This section looks for a maximum zone-centre phonon frequency without LO shift of 222.8 cm⁻¹, within 20.0 cm⁻¹, among 10 crystals of space group Cm that contain sulfur. We compute the maximum zone-centre phonon frequency without LO shift of each candidate separately, with MACE-MPA-0 in MACE 0.3.16. The volume per atom of each candidate is known from earlier calculations. The values are listed below.

| candidate | volume per atom (Å³) |
|---|---|
| Zn4Hg4Se3S5 | 24.8 |
| MgAu2SiSe3S | 24.8 |
| Al2GaInS6 | 20.7 |
| Hg4Se3S | 30.1 |
| Hg2SeS | 29.1 |
| Hg3SeS2 | 28.4 |
| Ge4SN4O | 14.8 |
| Zr5Se3S | 22.0 |
| CsCuH4SO5 | 14.0 |
| Ag2As2Te3S3 | 30.1 |

Earlier work on crystals of space group Cm that contain sulfur shows a trend. A larger volume per atom mostly comes with a lower maximum zone-centre phonon frequency without LO shift. The next candidate is chosen with this in mind. First comes Hg3SeS2. Its result is 248.8 cm⁻¹. This lies above the target. We therefore try Hg2SeS, whose volume per atom is larger, at 29.1 Å³. Its result is 244.2 cm⁻¹. The result is too high. We turn to a larger volume per atom and choose Hg4Se3S (30.1 Å³). It yields 214.8 cm⁻¹. This is the crystal that was looked for. The search took three runs.